## A search through crystals of space group R-3m for a given formation energy

Which of 11 crystals of space group R-3m has a formation energy of -0.5065 eV/atom, within 0.0600 eV/atom? We calculate the formation energy for one candidate at a time. Each run uses PBEsol in CP2K. The following table gives the known mean atomic mass of every candidate.

| candidate | mean atomic mass (u) |
|---|---|
| ZrSi5N8 | 24.6 |
| ZnPb3S4 | 101.9 |
| Ge5Te3Se2 | 90.4 |
| ScGaGeO | 50.8 |
| AgBiTe2 | 143.0 |
| ScInGeO | 62.1 |
| Si5PbN8 | 32.8 |
| IrPb | 199.7 |
| K4CdP2 | 47.2 |
| NbCu | 78.2 |
| ScAlGeO | 40.1 |

Earlier results for crystals of space group R-3m show a trend. Those with a higher mean atomic mass mostly have a higher formation energy. We use this to choose the next candidate.

First comes K4CdP2. The calculated formation energy is -0.3498 eV/atom.

The result is above the target. The next candidate should have a lower mean atomic mass. We take Si5PbN8, whose mean atomic mass is 32.8 u. It gives -0.5422 eV/atom.

The tolerance is met. We have found the crystal we were looking for.